# The elastic constant C13 of crystals of space group P-3m1 and the search for a target value

Which of 11 crystals of space group P-3m1 has an elastic constant C13 of 30 GPa, within 7 GPa? To answer this, we run MACE-MPA-0 calculations in MACE, one candidate at a time.

The table below lists the mean nearest-neighbour distance for each candidate, taken from earlier calculations.

| candidate | mean nearest-neighbour distance (Å) |
|---|---|
| LiZnSn2 | 2.7513 |
| Nb2VCN2 | 2.1585 |
| In2Ni3Au | 2.6466 |
| SrSi2Pb2 | 2.9286 |
| LaTiAl2O6 | 1.9427 |
| Pb6SeS5 | 3.0206 |
| Ni4Ag2Au3Sn3 | 2.6637 |
| Nb8Al2C3N3 | 2.2778 |
| Zr5NbN6 | 2.2850 |
| HfMo2CN2 | 2.1735 |
| Na2AgI3 | 3.1762 |

Earlier results for crystals of space group P-3m1 show that those with a larger mean nearest-neighbour distance mostly have a lower elastic constant C13. I use this to guide the choice. For the first candidate, LaTiAl2O6, we obtain 145 GPa. To bring the result down, we look for a crystal with a larger mean nearest-neighbour distance. In2Ni3Au, at 2.6466 Å, gives 80 GPa. Since the last value is too high, the next candidate is SrSi2Pb2, with a larger mean nearest-neighbour distance of 2.9286 Å. We obtain 30 GPa. This matches 30 GPa within the tolerance, so the search ends here after three runs.